At which biaxial strain in the (010) plane does the band gap of WMo3S8 (Pmm2) come to 1.283 eV, within 0.007 eV? We answer this with HSE06@PBE runs in GPAW. The structures come from an earlier relaxation with PBE+D3(BJ), a different method from the one used here. We can run the calculations only at -1, 0, +1 and +2 %.

First run at 0 %: 1.259 eV. That is too low, and one run does not show which way to go. A second run at −1 % gives 1.285 eV. That is within the tolerance. The search takes two runs in total. For exactly 1.283 eV, interpolation between runs suggests about −0.92 %.